Worked example: searching films with (11-20) faces for a target electron affinity

Let us find, among 13 films with (11-20) faces, one whose electron affinity is 1.811 eV within 0.100 eV. We calculate the candidates one by one with HSE06@PBE in GPAW. A relaxation with PBEsol provided the crystal structures for these calculations.

The table below lists the band gap of each candidate, known from earlier calculations.

```
candidate          crystal structure                    film  band gap (eV)
Zn2PI(11-20)                     R3m                   6.0 Å          2.828
AlInSe3(11-20)                   R3c                   6.6 Å          1.543
Al2GaAs3(11-20)                 P3m1                   8.0 Å          1.712
KNaF2(11-20)                    R-3m                   8.7 Å          6.757
Si3Ge(11-20)                     R3m         5.8 Å, H-capped          2.139
Al3AsP2(11-20)                  P3m1                   7.8 Å          1.960
LaAgO2(11-20)                   R-3m                   5.7 Å          3.467
BaCa2S3(11-20)                 P-3m1                   4.1 Å          3.735
Na2Li2TeSe(11-20)                R3m                   4.7 Å          3.058
Cd4SbPCl2(11-20)                   –  9 Å, Sb at the surface          1.461
HfSiC2(11-20)                    R3m                   6.6 Å          1.624
AlGaInN3(11-20)                 P3m1                   4.9 Å          1.877
AlBBiAs(11-20)                   R3m                   3.9 Å          1.733
```

Earlier results for films with (11-20) faces show that those with a larger band gap mostly have a smaller electron affinity. We use this to guide the choice.

Our first calculation is for Al3AsP2(11-20), and it gives an electron affinity of 4.092 eV. Since the result exceeds the target, the next candidate has a larger band gap. This is BaCa2S3(11-20) (3.735 eV), which gives 1.599 eV. Drawing a straight line through the last two points, we expect the target near a band gap of 3.584 eV. The closest candidate left is LaAgO2(11-20), at 3.467 eV. Its result is 1.422 eV. This time the rule of thumb failed: LaAgO2(11-20) took us further from the target. The band gap alone does not decide the outcome. Being below the target, the result points to a smaller band gap. For Na2Li2TeSe(11-20) (band gap 3.058 eV), the calculation gave 1.843 eV. That matches the target of 1.811 eV, so the search ends with this crystal.